We search 11 crystals that contain mercury for one with a band gap of 0.72 eV, within 0.06 eV. Each candidate is calculated in turn with PBE+D3(BJ) in GPAW. We took the structures as relaxed with PBE and did not relax them again.

Each candidate's mean atomic mass is available in advance, as listed below.

```
candidate      structure  mean atomic mass (u)
Be3HgS4             P3m1                    44
Hg3TeSe2            Imm2                   148
K2HgSiSe4            I-4                    78
HgCdSe2             P3m1                   118
Hg2AsCl             P3m1                   128
K2Hg3Ge2S8            C2                    72
K2Hg3Ge2Se8           C2                    97
Mg3HgS4             P3m1                    50
KHg4As3           P4/mmm                   133
Hg2Bi        cubic Laves                   203
Ca2Hg3Ge            R-3m                   126
```

In earlier results for crystals that contain mercury, a higher mean atomic mass usually came with a smaller band gap. The search makes use of this.

For Hg3TeSe2, the first candidate, the band gap is 0.00 eV. The result is below the target. Next is K2Hg3Ge2Se8, with a lower mean atomic mass of 97 u, which gives 1.05 eV. A straight line through the last two points reaches the target at a mean atomic mass near 113 u. The best match left is HgCdSe2, with a mean atomic mass of 118 u, which gives 0.00 eV. We did not find the crystal we were looking for. The results and the guiding rule narrow the mean atomic mass down to the range from 97 u to 118 u, yet no untried candidate on our list sits inside it. Of everything computed, K2Hg3Ge2Se8's value of 1.05 eV came closest.